## On the biaxial strain in the (0001) plane needed for a given minimum direct gap in WMoSe2S2 (P-6m2)

Which biaxial strain in the (0001) plane gives WMoSe2S2 (P-6m2) a minimum direct gap of 1.50 eV, within 0.02 eV, is determined here by calculations with GFN1-xTB in tblite. Runs could be performed at -1, -0.5, 0, +0.5 and +1 % and at no other settings.

Starting at 0 %, the value obtained is 1.42 eV. This is too low, and one run does not show which way to go, so a second run is made at +0.5 %. It gives 1.35 eV. By a linear estimate from the last two runs, the target lies at about −0.57 %. At −0.5 %, the nearest setting available, the value is 1.50 eV. The result falls within the tolerance, which concluded the search.